We search 9 crystals that contain selenium for a volume per atom of 30.144 Å³, allowing 0.300 Å³. The volume per atom of each candidate is computed separately with WC in SIESTA 5.4.2.

We start from the mean atomic mass of each candidate, already available and shown below.

```
candidate	structure	mean atomic mass (u)
Ge5Sn2Se7	C2/m	82.4
Bi4Se3	R-3m	153.3
ZnPbSeS	R3m	95.9
ZnSe	NiAs type	72.2
BaAu2Se2	I4/mmm	137.8
MgCdSe2	P3m1	73.7
Li2TaSe2	P-4m2	70.6
Mg5Se4S	I-4m2	46.9
ZnPbSeS	P3m1	95.9
```

Earlier results for crystals that contain selenium show that those with a higher mean atomic mass mostly have a larger volume per atom. This guides the choice of candidates. The first result, for Ge5Sn2Se7, is 23.921 Å³. This is too low, so the next candidate has a higher mean atomic mass: BaAu2Se2, with 137.8 u. It gives 24.051 Å³. To raise the value, the next candidate has a higher mean atomic mass. This is Bi4Se3 at 153.3 u, giving 30.302 Å³. With this, the crystal that was looked for is found.